Which of 9 films that contain titanium has an electron affinity of 4.400 eV, within 0.100 eV? To find out, we calculate the electron affinity of one candidate after another with PBE in CP2K. The crystal structures used here had been relaxed beforehand with PBEsol.

Earlier calculations provide the band gap for every candidate, as summarised below.

| candidate | crystal structure | film | band gap (eV) |
|---|---|---|---|
| TiSnSe4(110) | Imma | 10.4 Å | 0.485 |
| Zr5Ti5Se2O18(100) | – | 10 Å, Se at the surface | 2.099 |
| TiZnO3(11-20) | R-3 | 10.1 Å | 2.582 |
| TiSiO4(100) | Pmn2_1 | 4.2 Å | 0.453 |
| CsRbTiF6(11-20) | P3m1 | 9.1 Å | 4.428 |
| HfTiO4(001) | P2_1 | 15.1 Å | 2.588 |
| La2MgTiO6(010) | P2_1/c | 5.6 Å | 3.312 |
| TiO2(001) | P2_1/c | 4.9 Å | 2.813 |
| TiWO4(001) | P2_1/c | 9.8 Å | 0.165 |

In earlier results for films that contain titanium, crystals with a larger band gap were mostly found to have a smaller electron affinity. This is taken into account when selecting the next candidate.

Starting with La2MgTiO6(010), we obtain an electron affinity of 1.874 eV. Since the value is too low, the next candidate is TiSnSe4(110), with a smaller band gap of 0.485 eV. Its result is 5.199 eV. This is too high, so a crystal with a larger band gap is next: Zr5Ti5Se2O18(100), whose band gap is 2.099 eV. It gives 4.875 eV. That is above the target, so we choose TiZnO3(11-20), whose band gap of 2.582 eV is larger. It gives 4.434 eV. This is the crystal that was looked for, so the search ends here.